Calculations with PBE in Quantum ESPRESSO are made for one candidate after another, to find which of 13 crystals that contain lanthanum has a volume per atom of 14.3 Å³ within 0.7 Å³. Known values of the mean atomic mass for the candidates are as follows.

| candidate | structure | mean atomic mass (u) |
|---|---|---|
| LaRuSi3 | I4mm | 65 |
| La2VMnO6 | P4/mmm | 48 |
| LaAs | rock salt | 107 |
| La2Zr2O7 | Fd-3m | 52 |
| LaAg3B2 | P6/mmm | 81 |
| LaCu2Ge2 | I4/mmm | 82 |
| LaFeO3 | cubic perovskite | 49 |
| LaTiO3 | cubic perovskite | 47 |
| LaScAl2O6 | R32 | 33 |
| La3In | Fm-3m | 133 |
| LaAgO3 | cubic perovskite | 59 |
| La4CuPdO8 | C2/m | 61 |
| LaMn2Si2 | I4/mmm | 61 |

Within crystals that contain lanthanum, earlier data show that crystals with a higher mean atomic mass mostly also have a larger volume per atom. This is used to direct the search. The search begins with LaAg3B2. Its volume per atom is calculated as 16.3 Å³. This is too high, so a crystal with a lower mean atomic mass is taken next: LaRuSi3, whose mean atomic mass is 65 u. It gives 18.2 Å³. Contrary to expectation, the result for LaRuSi3 moved away from the target. This shows that the mean atomic mass alone is not decisive. The search proceeds. As the value is above the target, La2VMnO6 is tried next, having a lower mean atomic mass (48 u). It yields 11.9 Å³. A straight line through the last two results puts the target at a mean atomic mass of about 54 u. Of the candidates left, La2Zr2O7 comes nearest (52 u), and it gives 14.6 Å³. This crystal fulfils the requirement. No further candidates are examined.